# The effective electron mass of crystals of space group Cmc2_1: a search for a target value

Among 9 crystals of space group Cmc2_1, which one has an effective electron mass of 0.655 mₑ, within 0.060 mₑ? To answer this, we calculate the effective electron mass with PBEsol in VASP, one candidate after another.

We begin with known results. Earlier calculations provide the minimum direct gap of each candidate, as listed below.

```
candidate  minimum direct gap (eV)
Ba2YInSe5                     1.06
YTaO4                         3.80
LaTaO4                        3.40
MgCd2Se2S                     1.37
MgZn2Se2S                     1.96
Ag5BiS4                       0.49
ScTaO4                        3.39
AlGaInN3                      1.39
Zn3Te2S                       1.49
```

We draw on earlier results for crystals of space group Cmc2_1. In these, a larger minimum direct gap usually comes with a larger effective electron mass. The search is guided accordingly. A first calculation, for Zn3Te2S, gives an effective electron mass of 0.110 mₑ. The value is too low. A larger minimum direct gap is called for, so MgZn2Se2S comes next (1.96 eV). The result is 0.152 mₑ. The result lies below the target. We therefore turn to a crystal with a larger minimum direct gap: ScTaO4, at 3.39 eV. Its value is 2.027 mₑ. This search closes without a result after three runs. Its guiding rule and the values found so far point to a minimum direct gap above 1.96 eV and below 3.39 eV. No candidate left untried lies in that window. The best approach was 0.152 mₑ, for MgZn2Se2S.